# Setting the minimum optical phonon frequency of CuPd2Sn (P4/mmm) by varying the pressure

Using the unnamed code with PBEsol, runs at several settings were made to find the pressure at which the minimum optical phonon frequency of CuPd2Sn (P4/mmm) is 112.06 cm⁻¹, within 0.60 cm⁻¹. Only the settings 0, 2, 4 and 6 GPa were available for the runs.

Starting at 2 GPa, the calculation returns 104.58 cm⁻¹. The result is below the target, but with only one run it is not clear in which direction to change the setting, so I ran a second calculation at 0 GPa, giving 100.56 cm⁻¹.

The last two runs give a straight line that meets the target at roughly 5.7 GPa, and the run at the closest available setting, 6 GPa, gives 112.00 cm⁻¹. This value is sufficiently close to the target, and so no further runs were needed.

All the runs discussed so far are summarised below in the sequence in which they were performed.

```
pressure (GPa)  min. optical phonon at Γ (cm⁻¹)
2                                        104.58
0                                        100.56
6                                        112.00
```